To find a minimum direct gap of 0.8 eV within 0.2 eV among 12 crystals of space group Imm2, we calculated the candidates one at a time with LDA in FLEUR. Before these calculations, all structures had been relaxed with PBE. For each candidate, the mean atomic mass is already available:

| candidate | mean atomic mass (u) |
|---|---|
| SiGe | 50 |
| LaScAl2O6 | 33 |
| ScAlGaN3 | 31 |
| Cs2SnI4Br2 | 117 |
| LaAl2BiO6 | 50 |
| ScAlInN3 | 38 |
| Al2InP3 | 44 |
| LaLuAl2O6 | 46 |
| Ga3SbP2 | 65 |
| LaYAl2O6 | 38 |
| Al2InSb3 | 89 |
| Al2InAs3 | 66 |

Earlier results for crystals of space group Imm2 show that those with a higher mean atomic mass mostly have a smaller minimum direct gap. This helps decide which candidate to try next.

The search begins with LaScAl2O6, at 3.6 eV. Since that is too high, we pick Al2InSb3, whose mean atomic mass is higher at 89 u. Its result is 0.4 eV. Too low. We move to a lower mean atomic mass and try Al2InAs3 (66 u), which gives 0.7 eV. This crystal is the one we were after, and the search ends.